Among 11 crystals that contain phosphorus, one with an elastic constant C11 within 6 GPa of 148 GPa is sought. Calculations are performed with PBEsol in GPAW for a single candidate at a time.

The candidates and their volume per atom, as known from earlier calculations, are given in the table below.

| candidate | structure | volume per atom (Å³) |
|---|---|---|
| ScNiP | half-Heusler | 14.756 |
| Ca4P2O | I4/mmm | 21.221 |
| Al2AsP | P3m1 | 21.706 |
| LuCoCuP2 | I-4m2 | 13.502 |
| BaPd2P2 | I4/mmm | 18.463 |
| LiIn3P2Te2 | P-4m2 | 28.431 |
| LuZnAgP2 | P3m1 | 18.137 |
| KMgP | P4/nmm | 24.444 |
| AlP | zinc blende | 20.527 |
| In2BP3 | I-4m2 | 20.008 |
| AlP | rock salt | 16.004 |

Since earlier results for crystals that contain phosphorus show a lower elastic constant C11 mostly where the volume per atom is larger, the candidates are chosen with this in view. For Al2AsP, the first candidate, the elastic constant C11 comes out as 139 GPa. Since the result is too low, the search moves to a smaller volume per atom. The candidate Ca4P2O, whose volume per atom is 21.221 Å³, gives 148 GPa. This crystal therefore meets the target of 148 GPa, and the search concludes after two runs.